We search for the pressure that brings the density of Cr2FeRuN (P4/mmm) to 8.550 g/cm³ within 0.007 g/cm³, using PBE in SIESTA 5.4.2. Runs are available at 0, 1.5, 3 and 4.5 GPa and at no other setting.

Our first run uses 0 GPa and returns 8.457 g/cm³. With the value too low, the study turns to the side that the physics favours, because pressure raises the density. It runs 3 GPa and obtains 8.552 g/cm³. With this the search reaches 8.550 g/cm³ within the tolerance and stops.